For 16 crystals of space group Cm, PBE calculations in GPAW 26.7.0 determine the minimum direct gap one crystal at a time until one matches 3.7 eV within 0.1 eV. Earlier calculations supply these values of the formation energy for the candidates:

| candidate | formation energy (eV/atom) |
|---|---|
| In4Te2SeS | -0.351 |
| HfSi2GeO8 | -2.377 |
| Zn4B3SbO10 | -1.744 |
| InAlN2 | -0.542 |
| Al3SbAs2 | -0.350 |
| Al2In3As5 | -0.333 |
| Zn3Be3Se2S4 | -0.846 |
| Zn4TeSeS2 | -0.672 |
| CsGeBr2Cl | -1.292 |
| TiSiN2O | -1.635 |
| La2LuY3O9 | -3.444 |
| Zr2Si2SO7 | -2.710 |
| Mg5Te3Se2 | -1.017 |
| AlGa3S6 | -0.698 |
| MgSn3O4 | -1.531 |
| Zn2HgPbTe4 | -0.301 |

In earlier results, crystals of space group Cm whose formation energy is higher mostly show a minimum direct gap that is smaller. The choice of candidates relies on this.

First, we calculate Al3SbAs2 and obtain 0.6 eV. Too low, so we choose Zr2Si2SO7, whose formation energy is lower at -2.710 eV/atom. Its result is 3.1 eV. From a straight line through the last two points, the target lies at a formation energy near -3.276 eV/atom. The nearest remaining crystal, La2LuY3O9 at -3.444 eV/atom, returns 3.8 eV. This is the crystal the search looks for, so the search stops.